Which of the crystals that contain magnesium has the band gap we are after?

In this example we search 9 crystals that contain magnesium for one with a band gap of 1.009 eV, within 0.080 eV. Each candidate's band gap is calculated in turn with PBEsol+D3(BJ) in SIESTA. Before we begin, it helps to look at the formation energy of each candidate, known from earlier calculations.

| candidate | formation energy (eV/atom) |
|---|---|
| Mg5SeS4 (I-4m2) | -1.46 |
| Mg6Cd2SeS7 (Cm) | -1.27 |
| MgSnN2 (P3m1) | -0.54 |
| MgZnIn4S8 (F-43m) | -0.86 |
| BaMgC2O6 (R-3m) | -2.30 |
| MgCd5Te6 (Pm) | -0.31 |
| Na4Mg2Se3S (Fmm2) | -1.12 |
| MgCd3Se2S2 (R3m) | -0.76 |
| MgSiP2 (I-42d) | -0.37 |

Among crystals that contain magnesium, a higher formation energy has mostly gone with a smaller band gap in earlier results, and this helps us decide what to try next. First, MgZnIn4S8: the calculation gives 1.500 eV. Too high. Following the rule of thumb, we move to a higher formation energy and try MgSnN2 (-0.54 eV/atom), which gives 0.000 eV. A linear estimate from the last two results suggests a formation energy of about -0.76 eV/atom. Among those left, MgCd3Se2S2 is nearest at -0.76 eV/atom. Its result is 1.008 eV. The result is near enough to 1.009 eV, and this crystal is the one we wanted.